Which of 9 films with (110) faces has a surface energy of 0.310 J/m², within 0.060 J/m²? We calculated the surface energy one candidate at a time with HSE06 in VASP. The table below lists the mean nearest-neighbour distance of each candidate, as known from earlier calculations.

| candidate | crystal structure | film | mean nearest-neighbour distance (Å) |
|---|---|---|---|
| CdZnS2(110) | I-42d | 6.0 Å | 2.3348 |
| AlInP2(110) | I-42d | 4.0 Å | 2.3434 |
| Pb3TeSe2(110) | P2/m | 3.8 Å | 2.8211 |
| TaNO(110) | P2_1/c | 7.0 Å | 1.9635 |
| MgZnSe2(110) | I-42d | 4.1 Å | 2.4109 |
| Mg3BN3(110) | P4/mmm | 6.5 Å | 1.7401 |
| SnS2(110) | I-42d | 8.1 Å | 2.3299 |
| SiN2(110) | Pa-3 | 9.4 Å | 1.5834 |
| TlCl(110) | rock salt | 11.2 Å | 3.1244 |

The choice is guided by earlier results for films with (110) faces, in which a larger mean nearest-neighbour distance mostly came with a lower surface energy.

1. We started with TlCl(110), which gives 0.159 J/m².
2. The value is below the target, and the next candidate therefore has a smaller mean nearest-neighbour distance. For MgZnSe2(110), with 2.4109 Å, the result is 0.345 J/m².

This lies within the tolerance around the target of 0.310 J/m², so this crystal is the one sought, found after two runs.